The question is which pressure brings the minimum direct gap of YCl3 (P6_3/m) to 3.980 eV, within 0.010 eV. Runs with vdW-DF-C09 in SIESTA are used to find it. The crystal structures had been relaxed with r2SCAN before these calculations. The search is restricted to 0, 1, 2 and 3 GPa, since runs are possible at these settings alone.

At 0 GPa, the result is 3.852 eV. The first run was made at an extreme setting. Its result was too low. This left only the settings on one side as candidates. The next choice was 1 GPa, which gave 3.959 eV. The target has not yet been reached in this direction. Continuing to 2 GPa gives 4.015 eV. The search ends without a setting that meets the target. The results for the neighbouring settings 1 GPa and 2 GPa enclose the target of 3.980 eV. Both lie outside the tolerance. The better of the two is 1 GPa, which gives 3.959 eV. Interpolating linearly between them gives about 1.4 GPa for the target.